Finding the biaxial strain in the (001) plane that gives TaNbCo6 (P4/mmm) a chosen volume per atom

This section looks for the biaxial strain in the (001) plane at which the volume per atom of TaNbCo6 (P4/mmm) comes to 11.49 Å³ (to within 0.02 Å³). The calculations use PBEsol in GPAW. Runs are possible at -1.6, -0.8, 0, +0.8 and +1.6 % and at no other settings.

A first calculation at 0 % yields 11.60 Å³.
The value so far is too high. Since stretching a crystal usually gives it more volume, the next setting to try is −0.8 %, which gives 11.50 Å³.
Since this is close enough to 11.49 Å³, the search ends at this point.